# Exercise: a search through crystals of space group P6_3/mmc for a chosen mean nearest-neighbour distance

In this exercise, we search 10 crystals of space group P6_3/mmc for one with a mean nearest-neighbour distance of 3.2005 Å, to within 0.0300 Å. Each candidate is calculated separately with PET-MAD-S 1.6 in UPET.

The table below lists the mean atomic mass of each candidate, which is already known.

| candidate | mean atomic mass (u) |
|---|---|
| Zr3AlC2 | 54.1 |
| Sn2SN2 | 59.5 |
| CsCdBr3 | 97.0 |
| AlW2N | 102.2 |
| NaBr | 51.4 |
| Ti3In | 64.6 |
| V2GaP | 50.6 |
| CuAgSi | 66.5 |
| SrIn3 | 108.0 |
| SiO2 | 20.0 |

We pick candidates with one trend in mind. In earlier results for crystals of space group P6_3/mmc, a higher mean atomic mass mostly came with a larger mean nearest-neighbour distance. Our first run is for NaBr, which gives 2.8913 Å. The value is too low, so we choose CuAgSi, which has a higher mean atomic mass of 66.5 u. The calculation gives 2.5493 Å. The result for CuAgSi moved away from the target, against the rule of thumb. So the mean atomic mass is not all that counts. We continue the search. We need a higher result, which points to a higher mean atomic mass. AlW2N, with 102.2 u, gives 2.3246 Å. The result for AlW2N is further off, although the rule of thumb said otherwise. This shows that the mean atomic mass does not tell the whole story. We go on. Since we are below the target, we move to a higher mean atomic mass and try SrIn3, with a mean atomic mass of 108.0 u. This gives 3.2058 Å. This lies within the tolerance of the target, so we have found our crystal.